Strain along [11-20] under uniaxial stress needed for a given minimum direct gap in ZnS (wurtzite)

This search varies the strain along [11-20] under uniaxial stress for ZnS (wurtzite). The target is a minimum direct gap of 2.10 eV, give or take 0.01 eV. The calculations use PBEsol in Elk. The settings available for runs are 0, +0.8, +1.6 and +2.4 %, and no others.

A run at 0 % comes first. It gives 2.15 eV. The first run at an extreme setting gave a value that was too high. This leaves settings on one side only. We therefore try +1.6 %. The result is 2.09 eV. This falls within the tolerance of the target value, 2.10 eV. The search ends after two runs.